To find the strain along [0001] under uniaxial stress that brings the minimum optical phonon frequency of GaCuTeS (R3m) to 43.3 cm⁻¹ (within 0.5 cm⁻¹), I ran a series of PBEsol calculations with VASP. You can't pick an arbitrary value here. Runs are possible only at -2, -1, 0, +1 and +2 %.

Starting at 0 %, the run gives 46.9 cm⁻¹. Too high, but a single run doesn't show the trend. A second run at +2 % gives 50.2 cm⁻¹. The linear estimate through the last two runs is about -2.2 %. Running the nearest setting, -2 %, gives 42.1 cm⁻¹. A straight line through the last two runs reaches the target at about -1.4 %. The nearest available setting is -1 %, which gives 44.6 cm⁻¹. Neither -2 % nor -1 % is within the tolerance, although the target of 43.3 cm⁻¹ sits between their results and no setting lies between them. The closest result belongs to -2 %: 42.1 cm⁻¹. A linear estimate places the target at about -1.5 %.